**Screening sheets that contain tin for a target ionisation energy**

Goal: find a crystal among 10 sheets that contain tin with an ionisation energy of 6.75 eV ± 0.06 eV. Each candidate gets its own r2SCAN run in VASP. All structures come from an earlier relaxation with PBE.

The table lists the band gap of each candidate, known from previous calculations.

| candidate | band gap (eV) |
|---|---|
| CdSnCl4 | 3.38 |
| TiSnTeSe2S | 0.20 |
| ZnSnBr6 | 2.37 |
| Sn2Se3S | 1.08 |
| HgSnBr6 | 2.25 |
| GeSn2Se6 | 0.63 |
| Zr2SnS6 | 1.04 |
| CdSnBr6 | 2.38 |
| MgSnBr6 | 2.46 |
| GeSnF8 | 4.73 |

For sheets that contain tin, previous results show the ionisation energy is mostly higher where the band gap is larger. We use this to pick the next candidate.

GeSnF8 goes first and comes out at 11.23 eV. That's too high, so next is a crystal with a smaller band gap: GeSn2Se6, at 0.63 eV. It gives 6.18 eV. A linear estimate from the two most recent results suggests a band gap of approximately 1.09 eV. The nearest remaining candidate is Sn2Se3S, with 1.08 eV, which yields 6.37 eV. The last two results, joined by a straight line, point to a band gap of about 1.98 eV. Among the candidates left, HgSnBr6 is nearest, with 2.25 eV, and gives 7.43 eV. Nothing found after four runs. The goal was 6.75 eV, and the results point to a band gap somewhere between 1.08 eV and 2.25 eV. No candidate left to try sits in that range. The nearest value came from Sn2Se3S, with 6.37 eV.